Which biaxial strain in the (001) plane brings the volume per atom of In7As3P4 (Cm) to 27.01 Å³ within 0.06 Å³? Runs with PBEsol in VASP answer this. The search is limited to -1.2, 0, +1.2 and +2.4 %. Runs at other settings are not possible.

First run: 0 %, giving 26.57 Å³. Because stretching a crystal usually gives it more volume, a result that is too low calls for a move toward +1.2 %. That run gives 27.00 Å³. That is close enough to 27.01 Å³. The search stops after two runs.